### Which biaxial strain in the (001) plane gives RbBa4Sb3O (I4/mcm) the mean nearest-neighbour distance we want?

Calculations with SevenNet-0, run in SevenNet, are used here to find the biaxial strain in the (001) plane that brings the mean nearest-neighbour distance of RbBa4Sb3O (I4/mcm) to 2.898 Å within 0.002 Å. The search is confined to -2, -1, 0, +1 and +2 %, as these are the only settings at which runs can be made.

Starting at 0 %, the calculation gives 2.909 Å. The result so far is too high, and physics points the way: stretching a crystal usually moves its atoms apart. Moving accordingly to -2 % gives 2.889 Å.

A straight line through the last two runs reaches the target at about -1.1 %. The nearest available setting is -1 %, which gives 2.899 Å. This lands close enough to the target of 2.898 Å, and the search stops there.